Out of 9 sheets that contain zirconium, I want one whose in-plane Young's modulus comes to 88 N/m within 1 N/m. The calculations use PBEsol in VASP 6.6.1, and I do them for one candidate at a time. I collected the mean nearest-neighbour distance of the candidates from earlier calculations in the following table.

```
candidate   mean nearest-neighbour distance (Å)
ZrPtSe4                                  2.5621
ZrHf2Se3S3                               2.5671
ZrS2                                     2.5495
Zr2SeS3                                  2.5643
ZrHf2S6                                  2.5293
ZrS3                                     2.3338
ZrSeS                                    2.5804
ZrSe2                                    2.6761
Zr2HfSe6                                 2.6592
```

Earlier results for sheets that contain zirconium show that those with a larger mean nearest-neighbour distance mostly have a lower in-plane Young's modulus. This relation guides the choice among the candidates.

For Zr2HfSe6, the first candidate, I get 66 N/m. Below the target, so next comes ZrHf2S6, whose mean nearest-neighbour distance is smaller at 2.5293 Å. It gives 79 N/m. Since the result is below the target, I picked a crystal with a smaller mean nearest-neighbour distance: ZrS3, at 2.3338 Å. It gives 88 N/m. The result meets the target value 88 N/m, so this is the crystal I was looking for.